I searched for the biaxial strain in its plane at which the mean nearest-neighbour distance of GeS2 (single layer) comes to 2.2792 Å, with a tolerance of 0.0010 Å, running PBE in CP2K. Keep in mind that I can only compute at -0.8, 0, +0.8 and +1.6 %.

At 0 % the first calculation gives 2.2657 Å. The result so far is too low, and stretching a crystal usually moves its atoms apart. That points to +1.6 %, and the run there gave 2.2789 Å. That falls inside the tolerance, and the search took two runs in total.